We look for the biaxial strain in the (11-20) plane at which MgCdTeS (R3m) has a strain normal to the plane of 0.8 %. A deviation of up to 0.1 % is accepted. Each run is a PBE calculation with VASP. The list of possible settings is fixed: -1, -0.5, +0.5 and +1 %. Runs at other settings are not possible.

Run 1 is at +0.5 % and gives −0.4 %. The search stands at a value that is too low. It is known that a crystal that is stretched in a plane usually gets thinner across it. Following that, the next setting is −1 %. It gives 0.9 %.

That is close enough to 0.8 %. We stop after two runs. Interpolated between the runs, the setting for exactly 0.8 % is about −0.885 %.